### Search over biaxial strain in the (0001) plane for a chosen mean nearest-neighbour distance of ZnSe (wurtzite)

For ZnSe (wurtzite) I look for the biaxial strain in the (0001) plane that brings the mean nearest-neighbour distance to 2.4493 Å, give or take 0.0007 Å, using PBEsol in VASP. Runs are possible at 0, +1, +2 and +3 % only, so I have to work with those points.

First run at 0 %: 2.4410 Å. The last result is too low, and stretching a crystal usually moves its atoms apart. I therefore chose +1 % as the next setting. Result: 2.4492 Å. Close enough to 2.4493 Å. I stop the search after two runs.